At which biaxial strain in the (001) plane does ZnCdHgTe3 (Imm2) have a mean nearest-neighbour distance of 2.763 Å, within 0.002 Å? To be answered by r2SCAN calculations in VASP 6.6.1. Runs are available only at -3, -1.5, 0, +1.5 and +3 %.

Start at 0 %. Result: 2.752 Å.

The result is too low, and stretching a crystal usually moves its atoms apart. That points to +1.5 %, which was run next and gives 2.763 Å. That meets the tolerance. No further runs needed.